### Adjusting biaxial strain in the (001) plane to reach a chosen mean nearest-neighbour distance in CdTe (zinc blende)

Goal: a mean nearest-neighbour distance of 2.877 Å (tolerance 0.001 Å) for CdTe (zinc blende), by adjusting the biaxial strain in the (001) plane. Method: PBE in VASP 6.6.1. Only the settings 0, +1.2, +2.4 and +3.6 % are open to me for calculations.

I started at 0 % and obtained 2.869 Å.

The value so far is too low. Since stretching a crystal usually moves its atoms apart, I moved to +2.4 %, which gave 2.886 Å.

From a straight line through the last two runs I expected the target near +1.1 %. The run at +1.2 %, the nearest setting, gave 2.877 Å.

The result lies within the tolerance of the target, so no further runs are needed.